Using MACE with MACE-MPA-0, we calculate the volume per atom of 13 crystals with the fluorite structure, one at a time, looking for a value of 24.219 Å³ within 0.800 Å³. The table below lists the mean atomic mass of each candidate, which is already known.

| candidate | mean atomic mass (u) |
|---|---|
| NiSi2 | 38 |
| HfBr2 | 113 |
| YH2 | 30 |
| HgSn2 | 146 |
| TiAl2 | 34 |
| NiMo2 | 84 |
| RhO2 | 45 |
| NiCu2 | 62 |
| ZrS2 | 52 |
| TiO2 | 27 |
| NiPt2 | 150 |
| SmH2 | 51 |
| SrCl2 | 53 |

For crystals with the fluorite structure, previous calculations suggest that the mean atomic mass and the volume per atom tend to rise together. We choose the next candidate on that basis.

We start with TiO2. Its volume per atom is calculated to be 9.396 Å³. To bring the value up, we pick a crystal with a higher mean atomic mass: HfBr2, at 113 u. This gives 24.139 Å³. That is within the tolerance, so the search ends here after two runs.